Matching a target effective hole mass within a set of crystals that contain sodium

Which of 12 crystals that contain sodium has an effective hole mass of 0.743 mₑ, within 0.040 mₑ? The effective hole mass is calculated with PBE in FLEUR for one candidate at a time. Structures: relaxed with PBEsol prior to these calculations.

Band gap from earlier calculations, by candidate:

| candidate | band gap (eV) |
|---|---|
| NaSrIn3P4 (P-43m) | 0.41 |
| NaI (rock salt) | 3.73 |
| Na3P (P6_3/mmc) | 0.49 |
| NaBiTeSe (P3m1) | 0.85 |
| NaSbTe2 (P3m1) | 0.45 |
| CsKNaAlH6 (F-43m) | 2.34 |
| NaLiIn2Te4 (I422) | 0.51 |
| Na2Te (antifluorite) | 2.13 |
| Na2Se (antifluorite) | 2.10 |
| K2Na2H3Cl (I4/mmm) | 2.66 |
| NaSbTeSe (P3m1) | 0.37 |
| NaCrS2 (R-3m) | 1.00 |

Among crystals that contain sodium, a larger band gap mostly goes with a larger effective hole mass, according to earlier results. The search uses this.

NaSbTe2 is calculated first: 0.128 mₑ.

That is too low. Next comes a crystal with a larger band gap: Na2Se, at 2.10 eV. It gives 0.766 mₑ.

This crystal matches the target of 0.743 mₑ. The search ends after two runs.